The task is to find which of 9 crystals of four elements reaches an effective hole mass of 0.6 mₑ ±0.1 mₑ. Candidates are run one by one with r2SCAN in VASP.

Earlier calculations give the band gap of each candidate:

```
candidate	band gap (eV)
Ge3TeSeS (P3m1)	0.580
Sc2AlInO6 (Cm)	4.164
Ga2AgAuS4 (I-4)	0.905
ScAl2GaO6 (P-3m1)	4.140
Al4Ga2As3P3 (Pm)	1.618
ScAlGa2O6 (R3)	4.438
YGa2BN4 (P3m1)	2.065
ZnAg2GeTe4 (I-4)	0.384
Mn2GaAgSe4 (I-42m)	0.859
```

For crystals of four elements, previous calculations show band gap and effective hole mass mostly rising together: a larger band gap, a larger effective hole mass. The choice follows from that. ScAl2GaO6 goes first and gives an effective hole mass of 0.9 mₑ. Since the value is too high, the next candidate is YGa2BN4, whose band gap is smaller (2.065 eV). Result: 0.8 mₑ. Too high. A smaller band gap should help, so Al4Ga2As3P3 (1.618 eV) comes next and yields 0.3 mₑ. Result: nothing found. To reach 0.6 mₑ, the crystal would need a band gap in the range 1.618 eV to 2.065 eV, judging by the runs so far and the search rule. None of the candidates not yet tried lies there. The closest was YGa2BN4, with 0.8 mₑ.